To find a crystal among 13 crystals that contain gallium with a band gap of 2.419 eV (within 0.100 eV), candidates were calculated one after another at the LDA level using FLEUR. Prior to these calculations, all structures were relaxed with PBEsol.

For every candidate, the mean atomic mass was available beforehand and is given below.

| candidate | mean atomic mass (u) |
|---|---|
| GaTe (rock salt) | 98.66 |
| GaP (wurtzite) | 50.35 |
| TaGa (P4/mmm) | 125.34 |
| Zr2GaBiTe2 (P-4m2) | 119.39 |
| AlGaIn2N4 (Cm) | 47.80 |
| NbGa3 (I4/mmm) | 75.52 |
| Ba2TaGaO6 (Fm-3m) | 62.13 |
| Y2ScGaN4 (R-3m) | 43.56 |
| ErGa2 (P6/mmm) | 102.24 |
| Ga2O3 (Ia-3) | 37.49 |
| Eu2Al3Ga (R-3m) | 75.76 |
| AlGa2P3 (P3m1) | 43.23 |
| Ga2InN3 (P-3m1) | 49.38 |

In earlier results for crystals that contain gallium, crystals with a higher mean atomic mass mostly had a smaller band gap, which guides the selection here. A first calculation for AlGa2P3 gives 1.440 eV. Since the result falls short of the target, we moved to a lower mean atomic mass and calculated Ga2O3 (37.49 u), obtaining 2.445 eV. As this value agrees with 2.419 eV within the tolerance, this is the crystal sought, and the search ends here.